We search for the pressure at which the density of Al12NiAgRh2 (I4/mmm) equals 4.98 g/cm³ within 0.02 g/cm³, using PBEsol in the unnamed plane-wave code. Runs can only be done at 0, 2, 4, 6 and 8 GPa. Nothing in between is available.

The search begins at 0 GPa, with a result of 4.82 g/cm³.

The value so far is too low. Since pressure raises the density, the next run moves to 4 GPa, which gives 4.98 g/cm³.

This lies within the tolerance, and the search ends.